### Screening crystals of four elements for a target value of the transverse speed of sound

Among 10 crystals of four elements, one is sought whose transverse speed of sound equals 1.4 km/s within 0.1 km/s. The candidates are calculated one after the other with PET-OMat-S in UPET 0.3.1. The mean nearest-neighbour distance of each candidate is known from earlier calculations and is listed below.

```
candidate             mean nearest-neighbour distance (Å)
NaTiIN (R3m)                                         2.47
ZnCd4Te3S2 (R3m)                                     2.66
Cs4Cd3PbBr12 (Im-3m)                                 3.05
Mg3Cd3Te5Se (Cm)                                     2.77
TiV2MoN4 (P3m1)                                      2.09
Zr2HfNbSi4 (Pm)                                      2.58
BaZrPI (R3m)                                         2.87
Ga4SbAs2N (Pmm2)                                     2.27
AlInAsP (P3m1)                                       2.46
ZrNb5CN5 (P3m1)                                      2.22
```

Among crystals of four elements, the transverse speed of sound has in earlier results mostly fallen as the mean nearest-neighbour distance rises, and the search is guided accordingly.

For ZnCd4Te3S2, the first candidate, the calculation gives 1.7 km/s. The result lies above the target. The next choice is therefore Mg3Cd3Te5Se, whose mean nearest-neighbour distance of 2.77 Å is larger. Its result is 1.7 km/s. As the value exceeds the target, the next candidate should have a larger mean nearest-neighbour distance. This is BaZrPI, at 2.87 Å, which gives 2.0 km/s. For BaZrPI, the result moved in the wrong direction, which shows that the mean nearest-neighbour distance is not the sole guide. The search is continued. To lower the result, the search moves to a larger mean nearest-neighbour distance: Cs4Cd3PbBr12, with 3.05 Å, gives 1.4 km/s. This crystal is therefore the one sought, and the search ends.